## Share of Co replaced by Cu required for a given density of states near the Fermi level of In2CoAu (Cmmm)

This search looks for the share of Co replaced by Cu that gives In2CoAu (Cmmm) a density of states near the Fermi level of 0.50 states/eV per atom, allowing 0.01 states/eV per atom. All runs are done in the unnamed plane-wave code with PBE. Runs are possible only at the following settings: 0, 33.3, 66.7 and 100 %.

The first run, at 100 %, gives 0.38 states/eV per atom.
Because the starting setting lies at the edge of the range and its result is too low, the remaining settings all lie on one side. Of these, 66.7 % is run next and yields 0.43 states/eV per atom.
By a linear estimate through the last two points, the target lies at about 20 %. The next run uses 33.3 % and yields 0.50 states/eV per atom.
This meets the target of 0.50 states/eV per atom within the tolerance, and the search is complete after three runs.